### Screening crystals of space group F-43m for a particular density

Here, 10 crystals of space group F-43m are candidates for a density of 14.30 g/cm³, with a tolerance of 0.50 g/cm³. Their densities are calculated singly with AM05, run in SIESTA, until one fits. The candidates are listed below together with their mean atomic mass, which is known beforehand.

<table>
<tr><th>candidate</th><th>mean atomic mass (u)</th></tr>
<tr><td>KCaZrTaO6</td><td>44.73</td></tr>
<tr><td>TiCo4Mo</td><td>63.26</td></tr>
<tr><td>CsLiWO4</td><td>55.38</td></tr>
<tr><td>ZnAl4CdO8</td><td>29.55</td></tr>
<tr><td>TaTeS</td><td>113.54</td></tr>
<tr><td>Al5CuS8</td><td>32.50</td></tr>
<tr><td>SiGeO4</td><td>27.45</td></tr>
<tr><td>TaAgPtRu</td><td>146.24</td></tr>
<tr><td>CsLiCrO4</td><td>36.55</td></tr>
<tr><td>CsLiMoO4</td><td>42.83</td></tr>
</table>

Among crystals of space group F-43m, previous calculations indicate that a higher mean atomic mass usually goes with a higher density. This trend informs which candidate to examine next.

Beginning with CsLiMoO4, the density is found to be 3.32 g/cm³. Since the value is too low, the next candidate should have a higher mean atomic mass. TaTeS, with 113.54 u, gives 7.90 g/cm³. With the value below the target, TaAgPtRu is chosen for its higher mean atomic mass of 146.24 u. Its result is 15.74 g/cm³. After three runs, the search closes without a match. Taken together with the rule that guided it, the results point to a crystal whose mean atomic mass lies between 113.54 u and 146.24 u, yet none of the remaining candidates falls in that range. The nearest result was that of TaAgPtRu, at 15.74 g/cm³.